Matching a required electron affinity within a set of films that contain oxygen

This search looked for a crystal among 9 films that contain oxygen whose electron affinity was 3.3 eV to within 0.2 eV. Each candidate was calculated separately with LDA in GPAW. The crystal structures had been relaxed with PBEsol before these calculations. For each candidate, band gap was available from earlier calculations and is shown here.

\begin{tabular}{lrrr}
\hline
candidate & crystal structure & film & band gap (eV) \\
\hline
KClO3(010) & – & 8 Å, O at the surface & 4.946 \\
AlGaO3(001) & C2/m & 11.1 Å & 1.871 \\
Al2O3(0001) & R-3c & 8.7 Å & 4.936 \\
Mg2Zn3SnO6(10-10) & – & 10 Å, Sn at the surface & 1.173 \\
GeO2(001) & rutile & 8.7 Å & 0.558 \\
Li2NbBiO6(11-20) & R-3 & 5.2 Å & 1.102 \\
TiO2(010) & Pbca & 9.2 Å & 2.451 \\
SiO2(110) & C222\_1 & 13.1 Å & 1.750 \\
SnSiO4(100) & Pmn2\_1 & 5.9 Å & 1.255 \\
\hline
\end{tabular}

In earlier results for films that contain oxygen, a smaller electron affinity was mostly found where the band gap was larger. This trend guided the search. The first calculation, for KClO3(010), gave 2.0 eV. The value was too low. The search moved to a smaller band gap with Al2O3(0001) (4.936 eV), which gave 2.1 eV. Being too low, the value called for a crystal with a smaller band gap. TiO2(010), at 2.451 eV, was chosen and gave 5.8 eV. Outcome of the search: no match. Following the results and the rule used to choose candidates, the band gap of the wanted crystal was expected to lie between 2.451 eV and 4.936 eV. No untried candidate was in that window. The closest value, 2.1 eV, came from Al2O3(0001).